**A target Fermi velocity among crystals that contain molybdenum**

Among 10 crystals that contain molybdenum, I searched for one whose Fermi velocity is 5.70 ×10⁵ m/s to within 0.10 ×10⁵ m/s. Each candidate was calculated separately with PBE in GPAW. The crystal structures were relaxed beforehand with PBEsol.

For every candidate, the mean atomic mass was known beforehand. It is listed below.

| candidate | structure | mean atomic mass (u) |
|---|---|---|
| Mo2AsP | P-6m2 | 74.4 |
| AlIrMo2 | P4/mmm | 102.8 |
| HfMoN2 | P-6m2 | 75.6 |
| Ti2AlMo | Heusler | 54.7 |
| MgFeCuMo | P4mm | 59.9 |
| ZrMoN2 | P-6m2 | 53.8 |
| MoS | NiAs type | 64.0 |
| MoP | NiAs type | 63.5 |
| TaWMo2 | Heusler | 139.2 |
| AgMo | Cmme | 101.9 |

Among crystals that contain molybdenum, earlier results indicate that a higher mean atomic mass usually comes with a higher Fermi velocity. This tells me which candidate to try.

1. I started with MoP and obtained 4.76 ×10⁵ m/s.
2. The result is below the target. Next came HfMoN2, with a higher mean atomic mass of 75.6 u, which gave 4.75 ×10⁵ m/s.
3. For HfMoN2 the value moved the wrong way, so the mean atomic mass is only a rough guide. The search continued. To bring the value up, I picked AgMo, with a higher mean atomic mass (101.9 u), and got 5.62 ×10⁵ m/s.

With this result inside the tolerance, I have found the crystal, after three runs.